### Minimum direct gap screening of crystals of space group R-3m against a target value

This section searches 16 crystals of space group R-3m for one with a minimum direct gap of 3.760 eV within 0.100 eV. Each candidate's minimum direct gap is calculated in turn with PBE, using GPAW. Structural relaxation was carried out separately, with LDA, before the present calculations were run.

The search is guided by the mean atomic mass, which is already known for all candidates:

```
candidate  mean atomic mass (u)
Na2BrCl                   40.33
ScTlO2                    70.33
SnPbTe2                  145.28
ScAgO2                    46.21
RbLaO2                    64.09
KLaO2                     52.50
RbKGe2O3                  45.40
KScO2                     29.01
LaAgO2                    69.69
GeC                       42.32
Sr3P2O8                   34.83
RbKSn2O3                  58.57
NaLaO2                    48.47
RbKPb2O3                  83.85
RbScO2                    40.61
SiSn3S8                   53.39
```

The choice is guided by earlier results for crystals of space group R-3m, in which a higher mean atomic mass usually accompanies a smaller minimum direct gap.

RbKSn2O3 is taken first, and its minimum direct gap is 0.909 eV. With the value below the target, a candidate with a lower mean atomic mass is needed, and Sr3P2O8 (34.83 u) gives 6.121 eV. Linear estimate from the last two results: mean atomic mass about 45.58 u. Closest remaining candidate: RbKGe2O3, at 45.40 u. Result: 1.197 eV. Drawing a straight line through the two latest results gives a mean atomic mass of about 39.90 u. Na2BrCl, with 40.33 u, is the nearest of those remaining and gives 4.565 eV. The result lies above the target. The next choice, GeC, has a higher mean atomic mass of 42.32 u and gives 1.884 eV. Since the result is below the target, RbScO2 is chosen next for its lower mean atomic mass of 40.61 u. Its result is 3.724 eV. This is the crystal that was sought, and the search ends here.